The task was to identify, among 10 films with (001) faces that contain cobalt, a crystal with a work function of 4.547 eV ± 0.020 eV. I calculated candidates one by one using r2SCAN in the unnamed plane-wave code.

From earlier calculations I already have the mean nearest-neighbour distance for every candidate, as shown in the following table.

| candidate | crystal structure | film | mean nearest-neighbour distance (Å) |
|---|---|---|---|
| CoNi4Si5(001) | – | 14 Å, Co at the surface | 2.25 |
| CoNi3Si4(001) | – | 11 Å, Co at the surface | 2.25 |
| CoIrSiGe(001) | P2_1 | 4.7 Å | 2.30 |
| Co2MoB4(001) | – | 12 Å, Co at the surface | 1.92 |
| CoP2(001) | P2_1/c | 10.2 Å | 2.16 |
| Al2CoNi(001) | P2_1 | 13.7 Å | 2.37 |
| CoRuMoB4(001) | – | 12 Å, Ru at the surface | 1.96 |
| AlCo(001) | P2_13 | 11.5 Å | 2.36 |
| Al2Co(001) | I4/mmm | 16.6 Å | 2.47 |
| Co3Ni2Pt(001) | I4_1/amd | 10.5 Å | 2.49 |

Among films with (001) faces that contain cobalt, earlier results indicate that a larger mean nearest-neighbour distance usually comes with a smaller work function. This tells me which candidate to try.

I started with CoNi4Si5(001) and obtained 4.580 eV.

The result is above the target. Next came CoIrSiGe(001), with a larger mean nearest-neighbour distance of 2.30 Å, which gave 4.755 eV.

Contrary to the rule of thumb, CoIrSiGe(001) lies further from the target. The mean nearest-neighbour distance is evidently not all that counts, and I went on with further candidates. To bring the value down, I picked AlCo(001), with a larger mean nearest-neighbour distance (2.36 Å), and got 4.545 eV.

That matches the target of 4.547 eV within the tolerance, so this is the crystal I was after.